This search seeks the biaxial strain in the (0001) plane at which the in-plane stress of ScAgO2 (P6_3/mmc) equals -1.036 GPa within 0.200 GPa, computed with vdW-DF-cx in SIESTA 5.4.2. Calculations are available only at -1, -0.5, +0.5 and +1 %.

The run at +1 % returns 2.258 GPa. The current value is too high, and more stretching needs more tensile stress. The search therefore moves to -0.5 %, with -1.114 GPa. The result lies within tolerance, so the search stops after two runs. Interpolated, the setting for exactly -1.036 GPa is about -0.465 %.